**On the biaxial strain in the (0001) plane required for a given volume per atom of Ba2CuClO2 (R-3m)**

The aim is to find the biaxial strain in the (0001) plane at which the volume per atom of Ba2CuClO2 (R-3m) equals 24.188 Å³, within a tolerance of 0.050 Å³. The calculations use PBEsol in SIESTA. The set of settings at which calculations were possible is limited to -2, -1, 0, +1 and +2 %.

A first run is made at 0 %, giving 24.404 Å³. The value obtained so far is too high. Since stretching a crystal usually gives it more volume, the next run uses -2 %, which gives 23.941 Å³. A straight line through the last two results reaches the target at about -0.9 %. The nearest available setting is -1 %, which gives 24.175 Å³. This meets the target: at -1 %, the value is 24.175 Å³.

All of the calculations mentioned in the preceding paragraphs are summarised below in chronological order.

```
strain (%)  volume per atom (Å³)
0                         24.404
-2                        23.941
-1                        24.175
```